## Finding the biaxial strain in the (0001) plane that gives AlIn3O6 (R3) the wanted minimum direct gap

For AlIn3O6 (R3), we search for the biaxial strain in the (0001) plane that gives a minimum direct gap of 1.754 eV, within 0.010 eV. Each run uses PBEsol in VASP. We pick the answer from -1.6, -0.8, 0, +0.8 and +1.6 %, because those are the only settings we can run.

We begin with 0 %, which gives 1.826 eV. This is too high, and one run does not show which way to go, so we try +0.8 % next. It gives 1.758 eV. This meets the target of 1.754 eV within the tolerance, which ends the search after two runs.